Target: a mean nearest-neighbour distance of 2.0404 Å, within 0.0200 Å, among 8 crystals of space group P2_1/c. Calculations run one candidate at a time, with PBE in VASP.

The mean atomic mass is already known for every candidate and is listed below.

```
candidate  mean atomic mass (u)
TiGeO4                     30.7
Pd2SiGe                    78.4
MgBeSe4                    58.2
HfSe2                     112.1
LaTaO4                     64.0
HfNbO4                     55.9
MgGeN2                     31.2
RhRuO4                     44.7
```

Earlier results for crystals of space group P2_1/c show that those with a higher mean atomic mass mostly have a larger mean nearest-neighbour distance. This guides the choice.

MgGeN2 is calculated first and gives 1.9231 Å. That is below the target, so the next candidate should have a higher mean atomic mass: RhRuO4, whose mean atomic mass is 44.7 u. It gives 1.9553 Å. A straight line through the last two results puts the target at a mean atomic mass of about 80.4 u. Of those left, Pd2SiGe comes nearest (78.4 u) and gives 2.4793 Å. Linear estimate from the last two results: a mean atomic mass of about 50.2 u. Next is HfNbO4 (55.9 u), the closest left, with 2.0579 Å. The search ends here, with this crystal as the answer.